## Searching crystals of space group I4/mmm that contain fluorine for a target formation energy

The question here is which of 15 crystals of space group I4/mmm that contain fluorine has a formation energy of -3.7072 eV/atom, within 0.0500 eV/atom. We calculate the formation energy for one candidate at a time, using PBE in GPAW.

From earlier calculations, the volume per atom of each candidate is already known. The values are listed below.

| candidate | volume per atom (Å³) |
|---|---|
| Sr2CaMgF8 | 14.4 |
| Mg3Br4F2 | 26.2 |
| Cd2SnF6 | 14.6 |
| Cs2AgF4 | 21.8 |
| Cu3Br4F2 | 23.7 |
| CsRb3Br2F2 | 36.8 |
| Cs2NaAgF6 | 19.0 |
| K2PdF4 | 17.9 |
| K2MgCrF6 | 14.4 |
| Cd2PbF6 | 14.9 |
| Ca3Br4F2 | 34.8 |
| K2NiF4 | 15.7 |
| Cs2CuF4 | 20.0 |
| K2MgF4 | 15.5 |
| Cs2AuF4 | 23.4 |

In crystals of space group I4/mmm that contain fluorine, as earlier results show, the formation energy is mostly higher when the volume per atom is larger. This served as our guide in the search.

1. For Cs2CuF4, the first candidate, the calculated formation energy is -2.2243 eV/atom.
2. To bring the value down, we take Sr2CaMgF8, which has a smaller volume per atom (14.4 Å³). This gives -3.7097 eV/atom.

That matches the target of -3.7072 eV/atom, and the search stops after two runs.